Tuning the surface energy of PbSe (rock salt) by thickness of a film with (110) faces

For PbSe (rock salt), we seek the thickness of a film with (110) faces at which the surface energy equals 0.277 J/m² within 0.006 J/m², using PBE calculations in GPAW. For reference, the available settings are 4.4, 8.8, 13.2 and 17.6 Å, and no others.

At 17.6 Å, the first calculation yields 0.298 J/m².

A value above the target at the outermost setting leaves settings on one side only. The next, 8.8 Å, yields 0.243 J/m².

The results at 8.8 Å and 17.6 Å fall on either side of the target. A run at 13.2 Å, in between, gives 0.278 J/m².

That is close enough to the target of 0.277 J/m², and the search stops here.